The task: find, among 15 crystals that contain phosphorus, a crystal whose band gap equals 0.76 eV to within 0.07 eV. revPBE+D3(BJ) calculations in Quantum ESPRESSO handle one candidate at a time. The calculations start from structures already relaxed with PBE.

For each candidate, the mean atomic mass is already known:

| candidate | structure | mean atomic mass (u) |
|---|---|---|
| Al2AsP | P2_13 | 40.0 |
| Al3InP4 | Amm2 | 40.0 |
| Ga4SbAsP2 | R3m | 67.2 |
| Al4GaP5 | I-4m2 | 33.3 |
| AlP | wurtzite | 29.0 |
| AlInBiP | P3m1 | 95.4 |
| GaInSbP | P3m1 | 84.3 |
| GaAlP2 | R3m | 39.7 |
| InP | zinc blende | 72.9 |
| Ga3As2P | I-4m2 | 65.0 |
| AlGa6As5P2 | Cm | 63.0 |
| GaInSbP | Pmm2 | 84.3 |
| In4SbAsP2 | R3m | 89.7 |
| Ga2In2SbAsP2 | Pmm2 | 78.5 |
| Al3GaP4 | P6_3mc | 34.3 |

To choose candidates, we use a trend from earlier results: among crystals that contain phosphorus, a higher mean atomic mass mostly comes with a smaller band gap. We start with Ga2In2SbAsP2, which gives 0.00 eV. Too low, so we turn to a lower mean atomic mass and pick AlGa6As5P2 (63.0 u). The result is 0.79 eV. The result satisfies the target 0.76 eV, so the search ends here. It takes two runs.